### Searching over the strain along [0001] under uniaxial stress for a wanted density of Li2NbBiO6 (R-3)

The task is to find the strain along [0001] under uniaxial stress at which Li2NbBiO6 (R-3) has a density of 6.04 g/cm³. A deviation of 0.01 g/cm³ is allowed. Each run uses PET-OMAD-S in UPET 0.3.1. The runs are limited to -1.5, 0, +1.5 and +3 %.

At 0 %, the first run gives 6.10 g/cm³. The last result was too high. The next step follows from the fact that stretching a crystal usually lowers its density. We therefore try +3 %. The run gives 6.04 g/cm³. The result agrees with 6.04 g/cm³ within the tolerance. The search ends after two runs.